Which of 10 crystals that contain tin has a band gap of 1.2 eV, within 0.1 eV? We calculate the band gap for one candidate at a time with HSE06@PBE in GPAW. The geometries come from an earlier relaxation with r2SCAN+rVV10.

As a guide, here is the known mean atomic mass of every candidate.

```
candidate   structure  mean atomic mass (u)
TaSn2BiO6        Pmm2                    72
PtSnSe2S2          Pm                    89
PbSnS2           Amm2                    98
GeSnSb4Te8       C2/m                   121
TaSn2SbO6        Pmm2                    64
GeSn3Se4           Pm                    93
SnPbSe2          Amm2                   121
SnPHO3             Cc                    33
SnPbO2           Pmma                    89
SnPBr            P3m1                    77
```

Among crystals that contain tin, those with a higher mean atomic mass mostly have a smaller band gap, according to earlier results. The search follows this.

Starting with TaSn2BiO6, we obtain 2.5 eV. The value is too high. Next comes PbSnS2, whose mean atomic mass is higher, at 98 u. It gives 1.0 eV. Assuming a straight line through the last two results, the target lies at a mean atomic mass of about 95 u. We pick GeSn3Se4, whose mean atomic mass of 93 u is closest, and get 0.9 eV. The result for GeSn3Se4 moved away from the target, against the rule of thumb. So mean atomic mass is not all that counts. The search goes on. Since the value is too low, the next candidate has a lower mean atomic mass. That is SnPbO2, with 89 u. Its result is 0.9 eV. This lies below the target. We move to a lower mean atomic mass and pick SnPBr (77 u). It gives 1.2 eV. That matches the target of 1.2 eV. The search ends here.